Calculations with r2SCAN (unnamed code) were run on one candidate after the other to find which of 13 films with (010) faces has a density of states near the Fermi level of 0.688 states/eV per atom, with a tolerance of 0.010 states/eV per atom.

Earlier calculations provide the mean nearest-neighbour distance of each candidate, as given in the table below.

| candidate | crystal structure | film | mean nearest-neighbour distance (Å) |
|---|---|---|---|
| WMo(010) | Cmmm | 13.5 Å | 2.6834 |
| CoCuSi2(010) | – | 11 Å, Cu at the surface | 2.2845 |
| HfPtGe2(010) | Pmn2_1 | 11.5 Å | 2.6075 |
| AlWO4(010) | P2_1/c | 9.0 Å | 1.8424 |
| Nb4CN(010) | P2_1/m | 9.3 Å | 2.1140 |
| TiNbMo2(010) | Imm2 | 8.9 Å | 2.6254 |
| TiNb3O8(010) | Cmmm | 10.4 Å | 1.9448 |
| Nb2Cu3O8(010) | P-1 | 9.6 Å | 1.8585 |
| TaNbAl6(010) | C2/m | 3.8 Å | 2.6423 |
| ZrTiSi4(010) | Amm2 | 7.2 Å | 2.4850 |
| TiSiGe(010) | Fdd2 | 10.8 Å | 2.5639 |
| WP2(010) | C2/m | 6.3 Å | 2.3788 |
| NiPt3Si4(010) | P2_1/m | 5.3 Å | 2.3148 |

Earlier results for films with (010) faces show that those with a larger mean nearest-neighbour distance mostly have a higher density of states near the Fermi level. This trend guided the choice of candidates. The first candidate is TiNb3O8(010), with a calculated density of states near the Fermi level of 0.550 states/eV per atom. Since the value is below the target, the next choice is Nb4CN(010), whose mean nearest-neighbour distance is larger at 2.1140 Å. The result is 0.686 states/eV per atom. Because this result lies within the tolerance, this crystal is the one sought, identified after two runs.